### Finding the biaxial strain in the (001) plane that gives AlGaIn2N4 (Pc) a set density

Task: find the biaxial strain in the (001) plane at which the density of AlGaIn2N4 (Pc) reaches 5.969 g/cm³ within 0.010 g/cm³, using PET-OMat-S+D3(BJ) calculations in UPET 0.3.1. The available settings are -1.6, -0.8, 0, +0.8 and +1.6 %, and no others.

Start at 0 %, which gives 6.048 g/cm³.

Value too high. Since stretching a crystal usually lowers its density, next: +0.8 %, giving 5.975 g/cm³.

The result is close enough to 5.969 g/cm³, so the search is complete after two runs.